Task: among 15 crystals of four elements, identify one whose band gap is 1.16 eV to within 0.10 eV. The band gap is obtained with PBE calculations in GPAW 26.7.0, one crystal at a time. The crystal structures had previously been relaxed with PBEsol.

The mean atomic mass, already known for each candidate, is listed below.

```
candidate           mean atomic mass (u)
Al8SbAs6P (Pmm2)                      51
Mg3HgTe3S (Pmm2)                      86
GaIn2TlTe6 (P-6m2)                   127
KSr2AsI2 (P-6m2)                      91
Al2Ga3InN6 (P1)                       38
HfTiW2Si4 (Pm)                        88
Sc2Al3GaN6 (Cm)                       27
Ta3NbSe16I2 (F222)                    98
V2ZnCdO7 (C2)                         36
SrCaTi2O6 (Imm2)                      32
Li2H2SO5 (P2_1)                       13
Ni2PtRh2Ru (C2/m)                    103
SrTi2SnO6 (P4mm)                      40
NaLiTa2O6 (R32)                       49
TiMnPb2O6 (P4/mmm)                    61
```

For crystals of four elements, earlier results show the band gap is mostly smaller where the mean atomic mass is higher. That points the way.

The first candidate is KSr2AsI2. Its band gap comes out at 0.96 eV. The value is too low. Moving to a lower mean atomic mass, Mg3HgTe3S (86 u) gives 1.21 eV. This is the crystal we were looking for, so the search ends here.